Screening crystals of three elements for a target effective electron mass

Target: an effective electron mass of 0.574 mₑ, within 0.020 mₑ, among 10 crystals of three elements. Candidates are computed in turn with r2SCAN in GPAW. The table lists the minimum direct gap of each candidate, as known from earlier calculations.

| candidate | minimum direct gap (eV) |
|---|---|
| SnSiO4 (Fmmm) | 3.1 |
| Mg4As2Se (P-6m2) | 1.2 |
| SnSiO4 (Ima2) | 3.2 |
| PbZrO3 (cubic perovskite) | 2.9 |
| Mg2ZnO3 (P-3m1) | 4.0 |
| Cd5SeS4 (Cm) | 1.3 |
| Ag3AsS4 (I-42m) | 0.8 |
| Ga4As3P (Cm) | 1.2 |
| RbAgCl2 (P-3m1) | 3.2 |
| Al3As2P (P3m1) | 2.7 |

Among crystals of three elements, those whose minimum direct gap is larger have mostly shown a larger effective electron mass in earlier results. The search uses this as a guide.

SnSiO4 (Ima2) comes first. Its effective electron mass is 0.727 mₑ. To come down, the next choice is Al3As2P, whose minimum direct gap of 2.7 eV is smaller. It gives 0.322 mₑ. Since the result falls short of the target, the next candidate is chosen with a larger minimum direct gap. This is SnSiO4 (Fmmm), with a minimum direct gap of 3.1 eV, and its calculation yields 0.565 mₑ. That matches the target of 0.574 mₑ, so this is the crystal sought, found after three runs.